Runs with PET-OMat-S in UPET 0.3.1 are used to find the share of In replaced by Ga at which InN (zinc blende) reaches a maximum zone-centre vibration frequency of 630.45 cm⁻¹. A deviation of up to 5.00 cm⁻¹ is accepted. Runs are possible only at 0, 25, 50, 75 and 100 %.

The first run, at 50 %, gives 588.53 cm⁻¹. Too low so far. To find the direction, we try 75 %. The result is 628.17 cm⁻¹. This is close enough to the target of 630.45 cm⁻¹. The search is complete.